For TiNiSi (Pnma), the density is to be brought to 5.78 g/cm³, within 0.01 g/cm³, by varying the pressure. Calculations with PBEsol in SIESTA supply the values. No setting other than 0, 3, 6 and 9 GPa is available for a run.

Run one is made at 6 GPa and gives 5.97 g/cm³.

The value so far is too high. Since pressure raises the density, the next setting is 0 GPa. It gives 5.79 g/cm³.

This is within the tolerance, and the search ends.